The task is to find the biaxial strain in the (100) plane at which B2AsN (P-4m2) has a density of 4.93 g/cm³, to within 0.01 g/cm³. The calculations use PBEsol in Quantum ESPRESSO 7.5. Only the settings -1, 0, +1 and +2 % are available for runs.

We start at +1 % and obtain 4.77 g/cm³. The value so far is too low. Since stretching a crystal usually lowers its density, the next run uses 0 %. It gives 4.85 g/cm³. The linear estimate from the last two runs is about -1.0 %. We use the closest setting, -1 %, and get 4.93 g/cm³. The result lies within the tolerance, and the target of 4.93 g/cm³ is met after three runs.